Our target is a formation energy of -0.53 eV/atom, with a tolerance of 0.08 eV/atom, somewhere among 10 crystals that contain bismuth. We calculate the candidates one by one with PBEsol in CP2K.

The following table gives the volume per atom for each candidate, as obtained in earlier calculations.

| candidate | volume per atom (Å³) |
|---|---|
| LiMgBi (half-Heusler) | 23.70 |
| AlBiO3 (I4/mcm) | 10.98 |
| MnBiO4 (Cmcm) | 11.75 |
| Li3Bi (Fm-3m) | 18.97 |
| Co2Pd2BiSbAs2 (Pmm2) | 17.73 |
| Sr2NbBiO6 (P4/mmm) | 15.42 |
| Cs5Sr2Bi3 (I4/mmm) | 51.05 |
| Al2BiP (R3m) | 26.28 |
| Bi2Sb2P3I3 (Cm) | 31.36 |
| SrBiO3 (P2_1/c) | 15.93 |

Among crystals that contain bismuth, a larger volume per atom has mostly gone with a higher formation energy in earlier results, and the search uses this to choose the next candidate. We start with Sr2NbBiO6, which gives -2.30 eV/atom. The result is below the target. We move to a crystal with a larger volume per atom, Cs5Sr2Bi3 at 51.05 Å³, and obtain -0.51 eV/atom. This crystal therefore meets the target of -0.53 eV/atom, and the search is complete after two runs.